To find the biaxial strain in the (0001) plane that brings the in-plane stress of ZrN (NiAs type) to 9.3 GPa (within 0.9 GPa), I ran a series of PBEsol calculations in VASP. Runs are only possible at -1.6, -0.8, +0.8 and +1.6 %, so I'll stick to those.

First I tried -0.8 %. That gives -4.8 GPa.

At this point the value is too low. Since more stretching needs more tensile stress, I moved to +1.6 %, which gave 9.2 GPa.

That falls inside the tolerance, and the search took two runs in total.